### Which pressure brings In6Se7 (P2_1/m) to the target density?

Using PET-MAD-S 1.6 in UPET, we look for the pressure at which In6Se7 (P2_1/m) has a density of 6.243 g/cm³, give or take 0.030 g/cm³. We can only run the calculation at 0, 1, 2 and 3 GPa.

The first run, at 0 GPa, gives 6.039 g/cm³. The value so far is too low. Since pressure raises the density, the next setting to try is 2 GPa, which gave 6.327 g/cm³.

Following a straight line through the last two runs, the target falls at about 1.4 GPa. So the next run is at 1 GPa, the nearest available setting, giving 6.189 g/cm³. The target of 6.243 g/cm³ lies between the results for 1 GPa and 2 GPa, which are neighbouring settings, but neither is within the tolerance. The closer one is 1 GPa, with 6.189 g/cm³. A straight line between the two results reaches the target at about 1.4 GPa.